At which biaxial strain in the (001) plane does the strain normal to the plane of Co3PdPt2O6 (C2/m) reach 0.885 %, within 0.090 %? Calculations with PET-OMat-S in UPET 0.3.1 answer the question. Calculations are available only at -2.4, -1.2, +1.2 and +2.4 %.

Starting at -1.2 %, the result is 0.461 %. So far the value is too low. It is known that a crystal that is stretched in a plane usually gets thinner across it, and this points to -2.4 % as the next setting. The calculation there gives 0.934 %. The target is reached within the tolerance, and the search finishes here. An interpolation between runs places exactly 0.885 % at about -2.28 %.